Screening crystals of space group I4/m for a given elastic constant C13

This section looks for an elastic constant C13 of 52 GPa, within 4 GPa, among 11 crystals of space group I4/m. We compute the elastic constant C13 of each candidate separately, with PET-OMAD-S in UPET.

Earlier calculations provide the volume per atom for each candidate, as listed in the table.

| candidate | volume per atom (Å³) |
|---|---|
| In2Te5 | 33.16 |
| Ti5S4 | 15.93 |
| B2Te5 | 25.45 |
| ZrTi4N5 | 9.85 |
| Sr2MgWSe6 | 24.62 |
| Ta4WC5 | 10.81 |
| ScAg4 | 17.15 |
| Ba2CaReS6 | 23.89 |
| Mg5TeS4 | 19.09 |
| Tl2TeS4 | 27.49 |
| Cs5Br4Cl | 45.32 |

Among crystals of space group I4/m, earlier results link a larger volume per atom to a lower elastic constant C13 in most cases. This guides the search.

Sr2MgWSe6 is calculated first. It gives 45 GPa.

The result is too low. We turn to a smaller volume per atom and choose Ba2CaReS6 (23.89 Å³). It yields 52 GPa.

This is the crystal that was sought.